Na2GeO3 (Cmc2_1): band gap against biaxial strain in the (001) plane

Problem: find the biaxial strain in the (001) plane at which the band gap of Na2GeO3 (Cmc2_1) reaches 6.588 eV within 0.007 eV. The band gap is calculated with GLLB-SC in GPAW. Structures: relaxed with r2SCAN prior to these calculations. Only the settings -3, -1.5, 0, +1.5 and +3 % can be computed.

At +1.5 % the calculation yields 6.507 eV. Result below target, direction unknown. Second run at -1.5 %: 6.575 eV.

The previous step did not go far enough, so the setting is moved on in the same direction, to -3 %. This gives 6.592 eV. The result lies within the tolerance, so the search ends here. Linear interpolation between the runs places the exact value of 6.588 eV at about -2.65 %.